Among 11 crystals that contain phosphorus, one with a minimum direct gap of 1.9 eV, within 0.1 eV, is to be found. Candidates are calculated one at a time with SCAN in VASP. The crystal structures had been relaxed with a different method, PBEsol, before these calculations.

Known in advance for all candidates is the mean atomic mass, given in the following table.

<table>
<tr><th>candidate</th><th>structure</th><th>mean atomic mass (u)</th></tr>
<tr><td>Ga3AsP2</td><td>I-4m2</td><td>57.7</td></tr>
<tr><td>Al3PN2</td><td>Cmc2_1</td><td>23.3</td></tr>
<tr><td>Al2In4SbP5</td><td>Pm</td><td>65.8</td></tr>
<tr><td>Rb2Ti2Ag2PN3</td><td>Fmm2</td><td>55.5</td></tr>
<tr><td>Al3AsPN</td><td>Imm2</td><td>33.5</td></tr>
<tr><td>Rb2Ti2Au2PN3</td><td>Fmm2</td><td>73.4</td></tr>
<tr><td>Al4GaSb3P2</td><td>R3m</td><td>60.5</td></tr>
<tr><td>B2PN</td><td>R3m</td><td>16.7</td></tr>
<tr><td>Al2Ga3As2P3</td><td>R3m</td><td>50.6</td></tr>
<tr><td>K4BeP2</td><td>R-3m</td><td>32.5</td></tr>
<tr><td>InCuSn2P4</td><td>I-4</td><td>67.5</td></tr>
</table>

Among crystals that contain phosphorus, a higher mean atomic mass has mostly gone with a smaller minimum direct gap in earlier results. The choice is guided by this.

The first candidate is Al3PN2, with a minimum direct gap of 3.0 eV. Too high. Next comes Rb2Ti2Ag2PN3, whose mean atomic mass is higher (55.5 u). Result: 0.7 eV. Linear estimate: a mean atomic mass of about 38.7 u. Nearest remaining candidate: Al3AsPN, at 33.5 u. Result: 0.8 eV. Too low. Next comes K4BeP2, whose mean atomic mass is lower (32.5 u). Result: 1.6 eV. The search is closed with no result. The results and the guiding rule place the mean atomic mass of the wanted crystal between 23.3 u and 32.5 u. None of the candidates not yet tried has a mean atomic mass in that range. The closest was K4BeP2, with 1.6 eV.